# Finding a crystal with a given effective hole mass among crystals of four elements

Exercise: which of 11 crystals of four elements has an effective hole mass of 1.98 mₑ, within 0.07 mₑ? The effective hole mass is calculated with vdW-DF-C09 in SIESTA, one candidate at a time.

From earlier calculations, each candidate has a known minimum direct gap. The table gives them.

```
candidate   structure  minimum direct gap (eV)
MgZnCd2Se4         Cm                    1.113
Na2NbSbO6         R-3                    2.369
Al2GaInO6       P-3m1                    2.612
InBSbP            R3m                    0.691
Mg4SnTeSe4        R3m                    1.505
LiSiNO         Pca2_1                    5.586
Al6SbAsP4        C222                    1.129
ZrHf2Se5S        P3m1                    0.951
BaNa2SiS4       I-42m                    2.914
HfTiPb2O6       Fm-3m                    2.485
Ge2As2Te4S        R3m                    0.521
```

For crystals of four elements, earlier results link the two properties: a larger minimum direct gap mostly comes with a larger effective hole mass. This tells us which candidate to try.

The first candidate is BaNa2SiS4. Its effective hole mass comes out as 1.22 mₑ. Too low. We move to a larger minimum direct gap and choose LiSiNO (5.586 eV). This gives 2.00 mₑ. So this is the crystal we wanted. The search took two runs.